Using GPAW 26.7.0 with HSE06@PBE, I determine at which strain along [100] under uniaxial stress the band gap of Ca3BN3 (P4/mmm) is 1.525 eV, to within 0.004 eV. All structures used here had first been relaxed with PBEsol. My calculations are restricted to the settings 0, +0.75, +1.5 and +2.25 %, so I cannot evaluate any value in between.

At 0 %, the first calculation yields 1.605 eV. +1.5 % is my second choice: the first run sat at one end of the available settings and returned a value that was too high, so the remaining options all lie on one side. The run with +1.5 % gives 1.551 eV. The linear estimate from the last two runs is about +2.22 %. The closest setting is +2.25 %. It gives 1.524 eV. This is within the tolerance, so I stop here.

The table below lists all runs described above, in the order in which I made them.

| strain (%) | band gap (eV) |
|---|---|
| 0 | 1.605 |
| 1.5 | 1.551 |
| 2.25 | 1.524 |